Task: among 10 crystals of four elements, find one with a minimum direct gap of 4.2 eV, within 0.1 eV. I compute one candidate at a time, using PBE in CP2K 2026.2. Earlier calculations give the formation energy of each candidate:

```json
[
  {"candidate": "Zn3Sn2PbP6 (P-4m2)", "formation energy (eV/atom)": -0.155},
  {"candidate": "SrPb3Se2S2 (R-3m)", "formation energy (eV/atom)": -0.911},
  {"candidate": "BaZrSi2O7 (Imma)", "formation energy (eV/atom)": -2.602},
  {"candidate": "ZrHfTi2O8 (Imm2)", "formation energy (eV/atom)": -3.227},
  {"candidate": "LaLuY2O6 (P3m1)", "formation energy (eV/atom)": -3.421},
  {"candidate": "Sr2HfTiO6 (P4mm)", "formation energy (eV/atom)": -3.286},
  {"candidate": "Al2InBN4 (P-42m)", "formation energy (eV/atom)": -0.669},
  {"candidate": "Ba2SrTi3O9 (Amm2)", "formation energy (eV/atom)": -3.118},
  {"candidate": "TaPb2SbS6 (C2/m)", "formation energy (eV/atom)": -0.503},
  {"candidate": "Ca2TiSnO6 (I4/m)", "formation energy (eV/atom)": -2.582}
]
```

My choice follows earlier results for crystals of four elements, in which the minimum direct gap is mostly smaller where the formation energy is higher.

The first calculation, for ZrHfTi2O8, gives 2.4 eV. Too low a result was obtained, and the next candidate, LaLuY2O6, was picked for its lower formation energy of −3.421 eV/atom. Its result is 4.2 eV. This crystal fits, which ends the search.